CoNi (P4/mmm): Fermi velocity controlled by pressure

At which pressure does CoNi (P4/mmm) attain a Fermi velocity of 3.461 ×10⁵ m/s, to within 0.009 ×10⁵ m/s? This was determined from PBEsol calculations performed with GPAW 26.7.0. Calculations are available only at the following settings: 0, 5, 10 and 15 GPa.

An initial calculation at 0 GPa yields 3.401 ×10⁵ m/s. A value below the target at the limiting setting restricted the search to the settings on the opposite side. Accordingly, 10 GPa was chosen for the second run, and it gave 3.521 ×10⁵ m/s. The straight line through the last two points meets the target at roughly 5.0 GPa. We therefore ran 5 GPa, the nearest available setting, and obtained 3.464 ×10⁵ m/s. With the target of 3.461 ×10⁵ m/s reproduced within the tolerance, the search is complete.

The following table gathers the runs described above, arranged in the order in which they were made.

```
pressure (GPa)  mean Fermi velocity (×10⁵ m/s)
0                                        3.401
10                                       3.521
5                                        3.464
```